The goal is to find which of 11 films with (110) faces has a surface energy of 0.63 J/m², within 0.09 J/m². The surface energy is calculated with PBEsol in VASP, one candidate at a time.

For each candidate, the mean nearest-neighbour distance is already known from earlier work. The table shows these values.

| candidate | crystal structure | film | mean nearest-neighbour distance (Å) |
|---|---|---|---|
| LaIrP(110) | I4_1md | 5.8 Å | 2.501 |
| ZrN(110) | rock salt | 9.7 Å | 2.202 |
| TiTaNbC3(110) | I4mm | 6.6 Å | 2.122 |
| V2N(110) | I4_1/amd | 7.0 Å | 1.902 |
| CuTe(110) | rock salt | 9.5 Å | 2.619 |
| CsCl(110) | CsCl type | 5.8 Å | 3.427 |
| BaS(110) | rock salt | 6.7 Å | 3.108 |
| LuS(110) | rock salt | 7.5 Å | 2.610 |
| ZnCdPt2(110) | P4/mmm | 6.1 Å | 2.640 |
| Sr2Si(110) | Pnma | 8.6 Å | 3.077 |
| TiRhAs(110) | half-Heusler | 10.3 Å | 2.458 |

Among films with (110) faces, a larger mean nearest-neighbour distance mostly goes with a lower surface energy. This is known from earlier results. It helps us choose the next candidate.

1. The search begins with LuS(110). Its surface energy is 1.20 J/m².
2. Since the value is too high, the search moves to a larger mean nearest-neighbour distance. The next candidate is Sr2Si(110), with 3.077 Å. It gives 0.65 J/m².

The result lies within the tolerance. This crystal is the answer, found after two runs.